Calculations with PBEsol in the unnamed code are used to find the strain along [010] under uniaxial stress at which the Fermi velocity of Nb2VRe (P2/m) comes to 5.18 ×10⁵ m/s, within 0.01 ×10⁵ m/s. Calculations can be carried out only at the following settings: -1, 0, +1 and +2 %.

A first run was made at 0 %, giving 5.11 ×10⁵ m/s. A second run at +2 % was needed, because the value was too low and one run alone gives no direction. It yielded 4.89 ×10⁵ m/s.

A straight line through the last two runs reaches the target at about -0.6 %. The nearest available setting, -1 %, was run next and gave 5.18 ×10⁵ m/s. A value of 5.18 ×10⁵ m/s, obtained at -1 %, meets the target of 5.18 ×10⁵ m/s, so no further runs were needed after three runs.